## Searching crystals of four elements for a target bulk modulus

Among 10 crystals of four elements, we look for one with a bulk modulus of 268.54 GPa, within 8.00 GPa. Each candidate is calculated in turn with r2SCAN in the unnamed plane-wave code. Earlier calculations give the volume per atom of each candidate:

```
candidate     structure  volume per atom (Å³)
Na4MgTe2Cl2      I4/mmm                  25.7
Zr2HfTiN4        P4/mmm                  11.4
Nb3Al2WC2          P3m1                  14.2
Zr5HfAl2N2         Amm2                  17.4
Zr2NbCN2           P3m1                  11.9
KLaZr2O6         P4/mmm                  14.1
In6SbAs4P            Cm                  29.0
AlGaInN3             Cm                  12.3
GaInAsN      I2_12_12_1                  18.7
HfVWC2              R3m                  12.0
```

For crystals of four elements, previous calculations show a trend: as the volume per atom rises, the bulk modulus mostly falls. A larger volume per atom therefore suggests a lower bulk modulus.

We begin with Na4MgTe2Cl2. Its bulk modulus comes out as 28.52 GPa. Since the value falls short of the target, Zr2HfTiN4 follows, with a smaller volume per atom of 11.4 Å³. It yields 271.84 GPa. The search stops here, since this crystal meets the requirement. It took two runs.